The task is to find, among 16 crystals of space group Pmmm that contain platinum, one whose mean nearest-neighbour distance is 2.64 Å within 0.01 Å. The mean nearest-neighbour distance comes from SevenNet-0 calculations in SevenNet, run for one candidate at a time.

The following list gives the mean atomic mass of each candidate, known in advance.

```
candidate    mean atomic mass (u)
CoNi2Pt                      92.8
MnCoNiPt                     91.9
MnNiPtRu                    102.4
Zn2PdPt                     108.1
PtRhO4                       60.3
Fe2CoNi4Pt                   75.1
Fe2NiPt                      91.4
NiCu7Ag2Pt2                  92.5
NiPtRhRu                    114.4
Mn2PdPt                     102.8
Co2PdPt                     104.8
NiPdPtRu                    115.3
Ni2PdPt                     104.7
MnFePdPt                    103.1
MnNiPdPt                    103.8
Fe2PdPt                     103.3
```

Earlier results for crystals of space group Pmmm that contain platinum show that those with a higher mean atomic mass mostly have a larger mean nearest-neighbour distance. That guides the choice of the next candidate.

I started with PtRhO4 and got a mean nearest-neighbour distance of 2.00 Å. The result is below the target, so I moved to a crystal with a higher mean atomic mass, namely NiPtRhRu at 114.4 u. It gives 2.66 Å. Too high. The next candidate is Zn2PdPt, whose mean atomic mass is lower at 108.1 u, and it gives 2.68 Å. Zn2PdPt broke the rule of thumb and moved the result away from the target, so more than the mean atomic mass is involved. The search continues. To bring the value down, the next candidate has a lower mean atomic mass: Co2PdPt (104.8 u). The result is 2.65 Å. That result is within the tolerance of the target, so this is the crystal the search was after.